# Selecting among crystals of three elements by elastic constant C13

This section follows a search through 8 crystals of three elements for an elastic constant C13 of 89.98 GPa, with a tolerance of 2.00 GPa, where each candidate was calculated in turn with PBEsol in GPAW.

The following table gathers the volume per atom of the candidates, taken from earlier calculations.

| candidate | structure | volume per atom (Å³) |
|---|---|---|
| Si7Ge8Sn | P-4m2 | 22.2 |
| In4SbP3 | I-42m | 27.3 |
| Mg3Sn2S2 | R-3m | 22.1 |
| CrAlMo | I4mm | 13.8 |
| MoSi3C4 | P3m1 | 11.0 |
| TiAl5Co | P4/mmm | 15.0 |
| ScAgS2 | R-3m | 18.6 |
| Ba2SnS3 | P-3m1 | 29.3 |

For crystals of three elements, previous results indicate that the elastic constant C13 is mostly lower when the volume per atom is larger, and the search made use of this. For ScAgS2, the first candidate, the calculated elastic constant C13 is 67.56 GPa. Being too low, the result leads to TiAl5Co, a candidate with a smaller volume per atom of 15.0 Å³. Its calculation gives 67.43 GPa. With TiAl5Co, the value moves away from the target rather than toward it, so the volume per atom cannot be the whole story. The search therefore continues. Since the result lies below the target, the next candidate has a smaller volume per atom. It is MoSi3C4, at 11.0 Å³, and it gives 89.99 GPa. This is the crystal the search was looking for, so no further candidates were examined.